## Data on TaNb3VN5 (R3m): change in volume per atom versus pressure

This section follows a search for the pressure that brings the change in volume per atom of TaNb3VN5 (R3m) to −1.7 %, with a tolerance of 0.1 %, based on PBEsol runs in Quantum ESPRESSO 7.5. Runs are available at 2, 4, 6 and 8 GPa and at no other settings, which means the setting in question can only be one of these.

The first run, at 2 GPa, gives −0.6 %. With the first run placed at an extreme setting and its result too high, the remaining choices all lay on one side of it. The search therefore continued with 6 GPa, and the result there was −1.7 %. This lies within the tolerance, so the search ends here after two runs.